The search covers 11 crystals that contain aluminium. Its aim is a shear modulus of 26.3 GPa, within 4.0 GPa. Each step is one calculation with PBE in VASP. Each candidate has a mean nearest-neighbour distance from earlier calculations. These values are collected in the table.

```
candidate	structure	mean nearest-neighbour distance (Å)
Al4SbAs3	Amm2	2.510
Sc2AlInN4	P2/m	2.196
AlIn3Sb2P2	Amm2	2.595
InAlN2	R-3m	2.158
Al2GaInSb4	Pmm2	2.714
NbAlW2	Heusler	2.764
Al3AsP2	Pmm2	2.401
Al5GaAsP5	Pmm2	2.390
ScAl3N4	Pm-3m	2.109
Y2ScAlN4	R3m	2.290
AlB3P4	P-43m	2.063
```

The choice of candidate follows a rule for crystals that contain aluminium. In earlier results, a larger mean nearest-neighbour distance mostly came with a lower shear modulus.

1. The first candidate is Al3AsP2. Its shear modulus comes out as 44.6 GPa.
2. The value is too high. The search moves to a larger mean nearest-neighbour distance. For Al4SbAs3, with 2.510 Å, the result is 36.2 GPa.
3. The linear estimate from the last two results is a mean nearest-neighbour distance of roughly 2.638 Å. AlIn3Sb2P2, with 2.595 Å, is the closest of those left, and its result is 25.3 GPa.

This crystal meets the target of 26.3 GPa. The search ends here.